Runs with MACE-MPA-0+D3(BJ) in MACE are used to find the biaxial strain in the (001) plane at which the density of K3AuO (Pm-3m) equals 4.061 g/cm³ within 0.004 g/cm³. Calculations are available only at the following settings: -1.5, -1, -0.5 and 0 %.

A first calculation at -1 % yields 4.032 g/cm³. The value so far is too low. Since stretching a crystal usually lowers its density, the next run moves to -1.5 %, which gives 4.061 g/cm³. With this value inside the tolerance, no further runs are needed.